The task is to find which of 14 crystals of four elements has a formation energy of -0.60 eV/atom, within 0.10 eV/atom. The formation energy is calculated for one candidate at a time with SevenNet-l3i5 in SevenNet 0.13.0. Known values of the mean atomic mass are available for all candidates and are given in the following table.

| candidate | structure | mean atomic mass (u) |
|---|---|---|
| Ca2ZrTiO6 | P4/mmm | 31.5 |
| Ti2Ga2GeSn | P4mm | 71.1 |
| ZnCdSnO4 | Pmma | 51.5 |
| ZnCd5Se3S3 | P3m1 | 80.0 |
| Al3GaInAs5 | Cm | 64.0 |
| La2YAl3O9 | P-3m1 | 39.4 |
| Sn3PbSeS3 | Immm | 92.3 |
| MnFe2Ni5Pt4 | Pmmm | 103.4 |
| Zr2HfPb3O9 | Cmmm | 75.1 |
| Ta5NbHgSn | Pmm2 | 164.6 |
| Y4MgScFe2 | R-3m | 67.1 |
| TiAlCuPt | P4mm | 83.4 |
| Mg2SnPCl3 | P4/mmm | 43.5 |
| HfTi4Nb5Si6 | Amm2 | 62.7 |

For crystals of four elements, earlier results indicate that the formation energy is mostly higher where the mean atomic mass is higher. This trend is used to select the next candidate.

The first calculation, for MnFe2Ni5Pt4, gives -0.21 eV/atom.

As the result lies above the target, Sn3PbSeS3 is chosen next for its lower mean atomic mass of 92.3 u. It yields -0.44 eV/atom.

Joining the two latest results by a straight line gives a mean atomic mass of roughly 84.6 u for the target. Among those left, TiAlCuPt, with 83.4 u, lies nearest. Its result is -0.60 eV/atom.

TiAlCuPt meets the target with -0.60 eV/atom, after three runs.